### Finding the share of Si replaced by Ge at which W2MoSi6 (C222) reaches a set lattice parameter a

This search looks for the share of Si replaced by Ge at which the lattice parameter a of W2MoSi6 (C222) equals 4.609 Å within 0.010 Å. Each run is a PET-MAD-S 1.6 calculation in UPET. The available settings are 0, 16.7, 50, 83.3 and 100 %. I cannot run the calculation at any other value.

The run at 100 % comes first and gives 4.794 Å. Because the first run, at the end of the range, gave a value that was too high, I could only move in one direction. I chose 83.3 % and obtained 4.756 Å. Drawing a straight line through the last two points, I expect the target at about 19 %. The run at 16.7 %, the nearest setting, gives 4.611 Å. This result is close enough to the target of 4.609 Å, and I end the search after three runs.

For reference, here are all the runs from this workflow in the order in which they were carried out.

```
share replaced (%)  a (Å)
100                 4.794
83.3                4.756
16.7                4.611
```